**Determination of the share of Ge replaced by C at which Si7Ge4Sn (Cm) attains a given mean nearest-neighbour distance**

The question to be answered is at which share of Ge replaced by C the mean nearest-neighbour distance of Si7Ge4Sn (Cm) reaches 2.1277 Å, within 0.0200 Å. It is answered by calculations with PET-OMat-S in UPET 0.3.1. The settings at which a calculation may be performed are restricted to 0, 25, 50, 75 and 100 %.

At 100 %, the calculation yields 2.0007 Å. The first run is made at an extreme setting and yields a value that is too low. The remaining settings all lie on one side of it, so 50 % is chosen next. The result is 2.1374 Å. The required value, 2.1277 Å, is reproduced within the tolerance, and the search is concluded. From interpolation between the runs, the setting for exactly 2.1277 Å is estimated to be about 53.5 %.